We look for the biaxial strain in the (110) plane at which the volume per atom of CaMgFeH6 (F-43m) reaches 8.249 Å³ within 0.020 Å³, and answer this with PBEsol calculations in GPAW. The available settings are -1.5, -0.75, 0, +0.75 and +1.5 %, and no others.

We start at -0.75 % and obtain 8.082 Å³. The current result is too low. It is known that stretching a crystal usually gives it more volume. The search accordingly steps to 0 %, where the value becomes 8.169 Å³. The last two runs, joined by a straight line, point to about +0.69 %. At +0.75 %, the nearest available setting, the result is 8.257 Å³. With this value inside the tolerance, no further run is needed.